The task is to find, among 9 crystals of space group R3m, one with an elastic constant C11 of 135 GPa to within 5 GPa. I run MACE-MPA-0 in MACE for one candidate after another.

For each candidate, the volume per atom from earlier calculations is:

```
candidate    volume per atom (Å³)
GeSnTeSe                   28.625
Fe3GeSn                    15.035
HfGe2Sn                    28.895
Zn3Be2Se4S                 20.618
AlB3P2N2                    9.869
In5As2P2N                  25.439
AgSbS2                     26.551
Al3NiAg                    15.354
Li3Ag2BrCl4                24.904
```

For crystals of space group R3m, earlier results link a larger volume per atom to a lower value of elastic constant C11 in most cases. I pick candidates with this in mind. The search begins with Li3Ag2BrCl4. Its elastic constant C11 is 29 GPa. That is too low, so I take a crystal with a smaller volume per atom next: Al3NiAg, whose volume per atom is 15.354 Å³. It gives 133 GPa. This crystal meets the target, and I end the search.